### Finding a crystal with a given electron affinity among films that contain cadmium

Which of 10 films that contain cadmium has an electron affinity of 4.192 eV, within 0.030 eV? To find out, we calculate the electron affinity with AM05 in SIESTA 5.4.2 for one candidate after another.

We already have the band gap of every candidate from earlier calculations. These values are:

| candidate | crystal structure | film | band gap (eV) |
|---|---|---|---|
| MgCd2HgSe4(010) | Cm | 8.6 Å | 1.6 |
| Cd2Si2SbP3(11-20) | – | 8 Å, Sb at the surface | 0.4 |
| Cd2Si2AsP3(11-20) | – | 8 Å, As at the surface | 0.5 |
| CdHgTeSe(11-20) | R3m | 6.7 Å | 1.2 |
| CdSiP2(11-20) | – | 8 Å, P at the surface | 0.5 |
| ZnCd2SeS2(11-20) | P3m1 | 6.2 Å | 2.0 |
| HgCdTe2(11-20) | P3m1 | 6.9 Å | 1.7 |
| Cd3TeSeS(010) | Cm | 6.5 Å | 1.7 |
| Cd2SeS(11-20) | R3m | 8.4 Å | 1.7 |
| Zn3Cd2S5(11-20) | R3m | 5.9 Å | 2.5 |

In earlier results for films that contain cadmium, the electron affinity was mostly smaller when the band gap was larger. The next candidate is chosen with this in mind. For the first candidate, HgCdTe2(11-20), the electron affinity comes out as 3.443 eV. Since the value falls short of the target, Cd2Si2SbP3(11-20) was taken next because of its smaller band gap of 0.4 eV. The result is 4.211 eV. This is the crystal we were looking for, and the search ends here.